Which of 12 crystals that contain sulfur has a band gap of 2.165 eV, within 0.100 eV? The band gap is calculated with evGW0@r2SCAN in VASP, one candidate at a time. All crystal structures had been relaxed with HSE06 before these calculations.

The mean atomic mass of each candidate is already known:

| candidate | structure | mean atomic mass (u) |
|---|---|---|
| ZnGeS3 | R-3 | 46.84 |
| CdCu2SnSe2S2 | Fmm2 | 72.53 |
| Mg4Te3S | Cm | 64.01 |
| CdAg2SnTe3S | P1 | 107.71 |
| LaNbS4 | C2/c | 60.01 |
| Ca2Ti2S3O3 | Fmm2 | 32.01 |
| Ge2Bi2S5 | Cm | 80.39 |
| Be2Cd3Se4S | I-4m2 | 70.32 |
| CdCu2SnSe2S2 | Pc | 72.53 |
| AlAgS2 | I-42d | 49.74 |
| CdAg2SnTe3S | Cc | 107.71 |
| Cu2ZnSnS4 | I-4 | 54.93 |

Among crystals that contain sulfur, a higher mean atomic mass has mostly gone with a smaller band gap in earlier results, and the search uses this.

The calculation for Ca2Ti2S3O3, the first candidate, yields 2.516 eV. The result is above the target. We move to a higher mean atomic mass and take ZnGeS3 (46.84 u), which gives 2.255 eV. That is the crystal sought. Search complete after two runs.